# Finding a target effective hole mass among crystals with the rock-salt structure

The goal is to find, among 10 crystals with the rock-salt structure, one with an effective hole mass of 1.187 mₑ ± 0.030 mₑ. Each candidate is calculated with LDA in FLEUR. The geometries used here were relaxed with PBEsol in a separate step.

The table lists the minimum direct gap of each candidate, taken from earlier calculations.

<table>
<tr><th>candidate</th><th>minimum direct gap (eV)</th></tr>
<tr><td>MgS</td><td>3.595</td></tr>
<tr><td>NaCl</td><td>4.782</td></tr>
<tr><td>NaBr</td><td>3.841</td></tr>
<tr><td>BaSe</td><td>1.985</td></tr>
<tr><td>CaTe</td><td>2.465</td></tr>
<tr><td>KH</td><td>3.059</td></tr>
<tr><td>SrSe</td><td>2.569</td></tr>
<tr><td>KBr</td><td>4.115</td></tr>
<tr><td>CsI</td><td>3.665</td></tr>
<tr><td>CsH</td><td>1.875</td></tr>
</table>

Earlier results for crystals with the rock-salt structure show that those with a larger minimum direct gap mostly have a larger effective hole mass. This guides the choice of the next candidate.

Starting with KH, we obtain an effective hole mass of 1.029 mₑ.

That is too low, so a crystal with a larger minimum direct gap comes next: MgS, with a minimum direct gap of 3.595 eV. It gives 0.478 mₑ.

Contrary to the rule of thumb, MgS moved the result away from the target. The minimum direct gap alone does not decide. Since the value is too low, we choose NaCl, whose minimum direct gap is larger at 4.782 eV. The result is 1.194 mₑ.

This crystal meets the target of 1.187 mₑ within tolerance, so the search stops.